# KNbO3 (cubic perovskite): search over biaxial strain in the (001) plane for a target volume per atom

The question was at which biaxial strain in the (001) plane the volume per atom of KNbO3 (cubic perovskite) came to 13.24 Å³, within 0.03 Å³. This was answered by PBE calculations in VASP 6.6.1. The runs were limited to 0, +1, +2 and +3 %. No other settings were possible.

The first run, at 0 %, gave 13.05 Å³.

So far the result was too low. It is known that stretching a crystal usually gives it more volume. On that basis +1 % was chosen next. It gave 13.26 Å³.

The search ended here, since the result was inside the tolerance. Total: two runs.

Between the runs, interpolation gave about +0.90 % as the setting for exactly 13.24 Å³.